At which pressure does the elastic constant C44 of Pd (fcc) reach 82.9 GPa, within 0.7 GPa? PBEsol calculations in VASP are used to find out. Runs are available only at 0, 2, 4, 6 and 8 GPa.

The first run, at 0 GPa, gives 76.0 GPa. With the first run at an end of the range and its result too low, the remaining candidates lie on one side. 4 GPa is run next and gives 83.4 GPa. This is within the tolerance, and the search ends.